Finding a target maximum instantaneous d-shell moment among crystals that contain oxygen

Search among 11 crystals that contain oxygen for a maximum instantaneous d-shell moment of 4.8 μB, within 0.1 μB. Each maximum instantaneous d-shell moment is calculated separately, with PBEsol+DMFT in w2dynamics 1.1.5 on the bands of Quantum ESPRESSO 7.5. The geometries come from an earlier relaxation with r2SCAN. The DMFT results are for the paramagnetic state at 600 K.

We start from known values. Earlier calculations give the following maximum lasting d-shell moment for the candidates:

| candidate | max. lasting moment of a d shell (μB) |
|---|---|
| Ba2Fe2Se2Br2O (I4/mmm) | 3.863 |
| Mn2AlAgO4 (I-42m) | 4.818 |
| HfNb3O8 (R-3m) | 0.799 |
| CuO (rock salt) | 0.923 |
| AlCuO2 (P6_3/mmc) | 0.000 |
| CaPdS2O (Cmcm) | 0.191 |
| Ti5V3O16 (P1) | 0.980 |
| IrRuO4 (P-42_1m) | 0.333 |
| Ti6NO2 (P-31m) | 0.129 |
| BaPd4O8 (R-3m) | 1.427 |
| BaYFe2O5 (P4/mmm) | 4.124 |

The choice rests on earlier results for crystals that contain oxygen. In these, the maximum lasting d-shell moment and the maximum instantaneous d-shell moment mostly rise together. Start with CuO. Result: 1.0 μB. Since the result is too low, the next candidate has a larger maximum lasting d-shell moment. This is Mn2AlAgO4, with 4.818 μB. Its result: 4.8 μB. This meets the target: Mn2AlAgO4, with 4.8 μB. It took two runs.